Finding the biaxial strain in the (0001) plane at which ZrHfTiN3 (P3m1) reaches a target in-plane stress

At which biaxial strain in the (0001) plane does the in-plane stress of ZrHfTiN3 (P3m1) come to 9.21 GPa, within 1.00 GPa? This was determined from PBEsol calculations in VASP. Only the settings -3, -1.5, +1.5 and +3 % are accessible in the present set of runs.

The first run, at −3 %, gives −15.61 GPa. At this stage the result was too low. It is known that more stretching needs more tensile stress, so +1.5 % was chosen next, giving 6.85 GPa. The last step went in the right direction but not far enough, so we continued to +3 %, which gives 13.16 GPa. The search ended without a match. Although the target of 9.21 GPa falls between the results for +1.5 % and +3 %, which are adjacent settings, both lie outside the tolerance. Of the two, +1.5 % comes closest (6.85 GPa). A straight line between them reaches the target at roughly +2.1 %.

A full record of the runs, kept in the order of execution, is given in the table below.

```
strain (%)  in-plane stress (GPa)
−3                         −15.61
1.5                          6.85
3                           13.16
```